We want to know at what biaxial strain in the (010) plane the density of AlInO3 (Cm) comes to 5.19 g/cm³, give or take 0.01 g/cm³. To find out, we run MACE-MPA-0 in MACE 0.3.16. You can pick from -1, 0, +1 and +2 %, and no other settings are possible for the runs.

We start at 0 % and get 5.34 g/cm³.

We know that stretching a crystal usually lowers its density. With the current value too high, that points towards +1 %, and the run there gives 5.27 g/cm³.

Drawing a straight line through the last two results, the target lies near +2.1 %. The nearest available setting, +2 %, gives 5.19 g/cm³.

This value is close enough to the target, and we stop after three runs.